Sought: the share of Si replaced by Ge at which RuSi (P2_13) has a volume per atom of 14.24 Å³, within 0.03 Å³. Calculations with r2SCAN in the unnamed plane-wave code. The available settings are limited to 0, 25, 50, 87.5 and 100 %.

At 0 % the value is 13.02 Å³.

With the value from the extreme setting too low, the search moves inward to 25 %, which gives 13.34 Å³.

The last two runs, joined by a straight line, put the target near 95 %. At 100 %, the closest setting available: 14.30 Å³.

The runs at 25 % and 100 % bracket the target. Next, 87.5 % between them, giving 14.14 Å³.

The target 14.24 Å³ lies between the results for 87.5 % and 100 %, yet both miss the tolerance. The nearest is 100 %, at 14.30 Å³. Interpolating linearly gives roughly 95 %.